Which of 15 crystals that contain germanium has a Fermi velocity of 6.346 ×10⁵ m/s, within 0.200 ×10⁵ m/s? To find out, I calculated the Fermi velocity with MS2 in VASP 6.6.1 for one candidate after another. The table below lists the volume per atom of each candidate, taken from earlier calculations.

| candidate | volume per atom (Å³) |
|---|---|
| Ni2SiGe (Pmm2) | 12.0 |
| CoRuSiGe (P4mm) | 12.2 |
| Pd2SiGe (P4mm) | 14.7 |
| GePb (zinc blende) | 31.6 |
| Hg2Ge (antifluorite) | 23.5 |
| SiGe (NiAs type) | 17.6 |
| TiNbGeC (R3m) | 13.8 |
| Ni2RuGe (Heusler) | 12.0 |
| CoNiSiGe (P4mm) | 11.6 |
| WGe2 (I4/mmm) | 14.8 |
| Pt2SiGe (P4mm) | 14.9 |
| TaGe (rock salt) | 17.4 |
| MoGe2 (I4/mmm) | 14.8 |
| NbGe2 (I4/mmm) | 15.9 |
| CoSiGe (half-Heusler) | 13.4 |

Among crystals that contain germanium, the earlier calculations mostly pair a larger volume per atom with a higher Fermi velocity. I applied this rule only to crystals that contain germanium when choosing the next candidate.

First I calculated CoSiGe and got 7.015 ×10⁵ m/s.

Since the result was too high, the next candidate needed a smaller volume per atom. I chose Ni2SiGe, with 12.0 Å³, and got 6.141 ×10⁵ m/s.

The last two results place the target at a volume per atom of about 12.3 Å³ on a straight line. Nearest among the remaining crystals is CoRuSiGe (12.2 Å³), which gave 6.212 ×10⁵ m/s.

Since this result is within the tolerance, I stopped here. This is the crystal the search was for.